Which biaxial strain in the (001) plane gives Na6WSnO8 (P2) a minimum direct gap of 2.493 eV, within 0.010 eV? We find out by calculation with PBEsol in the unnamed plane-wave code. Runs are available only at -1.2, 0, +1.2 and +2.4 %.

The starting point is 0 %. There the value is 2.648 eV.

Too high so far. We cannot yet tell which way to move. The second run, at +2.4 %, yields 2.488 eV. The result is close enough to 2.493 eV. The search is complete after two runs.